The aim is to establish the strain along [111] under uniaxial stress for which the transverse strain of BaTiO3 (cubic perovskite) lies within 0.07 % of -0.29 %. To this end, runs at several settings were made with LDA in SIESTA. Only the settings -3, -1.5, +1.5 and +3 % are accessible to calculation.

The initial run is made at +3 %. It gives -0.62 %. At this stage the result is too low. It is known that a crystal that is stretched in one direction usually shrinks across it, and the search therefore moves to -1.5 %, where the value is 0.34 %.

A straight line through the last two runs reaches the target at about +1.5 %. The nearest available setting is +1.5 %, which gives -0.32 %. This value lies within the tolerance, so no further runs are needed.